The aim is to find the pressure at which MnCoAs2 (Pmn2_1) has a lattice parameter c of 5.9425 Å to within 0.0090 Å, using MACE-MPA-0 in MACE. Calculations can only be run at the following settings: 0, 4, 8, 12 and 16 GPa.

The first run, at 0 GPa, gives 6.0120 Å. The value so far is too high. Since pressure usually shortens the lattice parameters, the next run uses 8 GPa, which gives 5.8994 Å. The last two points, joined by a straight line, meet the target at about 4.9 GPa. We used 4 GPa, the nearest setting, which gives 5.9458 Å. This is close enough to 5.9425 Å, and the search ends after three runs.